## A screen of crystals that contain antimony for a target maximum zone-centre phonon frequency without LO shift

Among 12 crystals that contain antimony, we look for one with a maximum zone-centre phonon frequency without LO shift of 231.52 cm⁻¹, within 20.00 cm⁻¹, calculating the maximum zone-centre phonon frequency without LO shift with PET-OMat-S in UPET for one candidate at a time.

Each candidate's mean nearest-neighbour distance is already available from earlier calculations, and we list these values here.

| candidate | structure | mean nearest-neighbour distance (Å) |
|---|---|---|
| SrSb2O6 | P-31m | 2.084 |
| TaAl2SbO8 | Cm | 1.877 |
| AlInAu2Sb4 | P222 | 2.846 |
| AlInB2Sb4 | Cm | 2.428 |
| MgMnSb2 | P4/nmm | 2.877 |
| Cu3Sn2Sb2 | Cm | 2.703 |
| Ag2AuSb | P3m1 | 2.936 |
| Ga4SbP3 | Cm | 2.412 |
| AgSnSb3 | Cm | 3.008 |
| InSb | P4/mmm | 3.072 |
| Be3BiSb | Pmm2 | 2.507 |
| TiAl2GaSb4 | P-4m2 | 2.704 |

Earlier work on crystals that contain antimony shows that their mean nearest-neighbour distance and maximum zone-centre phonon frequency without LO shift mostly move in opposite directions: a larger mean nearest-neighbour distance tends to mean a lower maximum zone-centre phonon frequency without LO shift. This informs our choice.

1. We begin with InSb, whose maximum zone-centre phonon frequency without LO shift comes out at 107.69 cm⁻¹.
2. The value lies below the target, so we move to MgMnSb2, whose smaller mean nearest-neighbour distance of 2.877 Å should help. It gives 199.32 cm⁻¹.
3. The last two results, joined by a straight line, suggest a mean nearest-neighbour distance of about 2.808 Å. Among the remaining crystals, AlInAu2Sb4 with 2.846 Å is closest. Its result is 228.56 cm⁻¹.

This is close enough to 231.52 cm⁻¹ to satisfy the tolerance, and we take this crystal as the result.